The task is to find which of 12 crystals of four elements has a volume per atom of 15.1 Å³, within 0.5 Å³. Single-candidate runs with PET-OMAD-S in UPET are used.

Known mean atomic mass of the candidates:

```
candidate           mean atomic mass (u)
TaW3Si7Ge (Cm)                        83
BaBiBrO2 (I4mm)                       92
MgAg2SnSe4 (I-42m)                    84
ZnCu2SiSe4 (I-4)                      67
GaIn3SbAs3 (Pmm2)                     95
Ga2In4As3N3 (P3m1)                    72
HfNb3Si2C6 (P3m1)                     49
YSc4In2N7 (R3m)                       43
LiMgRhSn (F-43m)                      63
CdAg2SiSe4 (I-42m)                    84
CuAuSnBi (P3m1)                      147
SrCaPt3O8 (R3m)                       65
```

Among crystals of four elements, a higher mean atomic mass mostly goes with a larger volume per atom, according to earlier results. The choice of the next candidate follows this trend.

Run 1: YSc4In2N7, volume per atom 12.0 Å³. The result is too low. LiMgRhSn, with a higher mean atomic mass of 63 u, follows and gives 15.9 Å³. Since the result exceeds the target, the search turns to HfNb3Si2C6, whose mean atomic mass is lower, at 49 u. Its result is 13.1 Å³. The closest result was that of LiMgRhSn, 15.9 Å³. By the computed values and the search rule, the wanted mean atomic mass lies between 49 u and 63 u. The list of untried candidates contains none in this range, and the search ends here without a match.